## The effective hole mass as a selection criterion for crystals that contain barium

Out of 12 crystals that contain barium we seek one whose effective hole mass is 1.25 mₑ to within 0.03 mₑ, computing the effective hole mass for one candidate at a time with LDA in VASP 6.6.1. All calculations start from structures that were relaxed earlier with PBEsol.

The band gap of each candidate is known from earlier calculations and is listed in the table below.

\begin{tabular}{lrr}
\hline
candidate & structure & band gap (eV) \\
\hline
Ba2Hf7Se16 & R-3 & 1.00 \\
Ba2Hf7S16 & R-3 & 1.38 \\
Ba3In2O6 & I4/mmm & 0.91 \\
Ba2Hf2S3O3 & Fmmm & 0.63 \\
Ba3Y2O5F2 & I4/mmm & 3.55 \\
BaLaBiI8 & C2 & 1.12 \\
BaZrAl2O6 & R32 & 3.05 \\
BaSrZr2O6 & Amm2 & 3.18 \\
BaZr2PbO6 & Amm2 & 3.37 \\
Ba3Y2O6 & I4/mmm & 2.53 \\
Ba3Sc2O5F2 & I4/mmm & 3.91 \\
BaCl2 & P-62m & 4.25 \\
\hline
\end{tabular}

A guide for the search comes from earlier results for crystals that contain barium. Within this group, a larger band gap mostly goes with a larger effective hole mass. The first run is for BaLaBiI8 and gives 0.81 mₑ. The result lies below the target, which points to a larger band gap. The next candidate is BaZrAl2O6, with 3.05 eV, and it gives 1.05 mₑ. Because the last result falls short of the target, Ba3Sc2O5F2 is taken next for its larger band gap of 3.91 eV. Its result is 1.88 mₑ. Joining the last two results by a straight line gives a band gap of roughly 3.26 eV for the target. The nearest candidate left is BaSrZr2O6 (3.18 eV), and it gives 1.26 mₑ. The deviation is within the tolerance. The crystal sought has therefore been found after four runs.